Matching the in-plane stress of B3PN2 (I-4m2) to a target through the biaxial strain in the (100) plane

Using ABINIT and PBEsol, we sought the biaxial strain in the (100) plane at which the in-plane stress of B3PN2 (I-4m2) comes to −15.5 GPa, with a tolerance of 1.0 GPa. The possible settings are -2, -1, +1 and +2 %, and no others.

First result: 13.0 GPa, at +2 %. −1 % is run next, because the value is too high and more stretching needs more tensile stress. It gives −7.3 GPa.

From a straight line through the last two runs, the estimate is −2.2 %. The run at −2 %, nearest to it, gives −15.1 GPa. That matches −15.5 GPa within tolerance, so the search stops here, after three runs.